The task is to determine the biaxial strain in the (001) plane at which the strain normal to the plane of Li2MnCoP2 (P-4m2) reaches 0.649 %, within 0.060 %. This is addressed by calculations with PBEsol in SIESTA 5.4.2. Only the following settings can be evaluated: -1, -0.5, +0.5 and +1 %.

An initial run is made at +0.5 % and gives -0.340 %. At this stage the result is too low. It is known that a crystal that is stretched in a plane usually gets thinner across it. The search therefore moves to -1 %, where the value is 0.634 %. This satisfies the tolerance, and the search is concluded.